## Search for a target volume per atom among crystals of two elements

Among 15 crystals of two elements, we searched for one with a volume per atom of 19.2 Å³ to within 2.0 Å³. Each candidate was calculated in turn with PBE as implemented in VASP. Each candidate is listed below with its known mean atomic mass.

| candidate | mean atomic mass (u) |
|---|---|
| HfB (CsCl type) | 94.7 |
| Ca3Pb2 (Pm-3m) | 106.9 |
| LaTe4 (F-43m) | 129.9 |
| SiBi (CsCl type) | 118.5 |
| LiCl (P2_1/c) | 21.2 |
| Cs2Cd (P6_3/mmc) | 126.1 |
| RbBa (WC type) | 111.4 |
| BeSe5 (P4/mmm) | 67.3 |
| C2N (Pn-3m) | 12.7 |
| Cr2Re (cubic Laves) | 96.7 |
| FePt (P6_3/mmc) | 125.5 |
| LiLu (rock salt) | 91.0 |
| Bi2Te3 (R-3m) | 160.2 |
| RhSb (CsCl type) | 112.3 |
| Cd7S (I-43m) | 102.4 |

Among crystals of two elements, a higher mean atomic mass mostly goes with a larger volume per atom, according to earlier results. We use this to guide the search.

1. The first calculation, for Cs2Cd, gave 78.2 Å³.
2. The value was too high. The next candidate, LiCl, has a lower mean atomic mass of 21.2 u, and it gave 16.8 Å³.
3. Since the value was below the target, we chose a crystal with a higher mean atomic mass. The choice was BeSe5, at 67.3 u, which gave 19.8 Å³.

After three runs, BeSe5 gave 19.8 Å³, which meets the target of 19.2 Å³.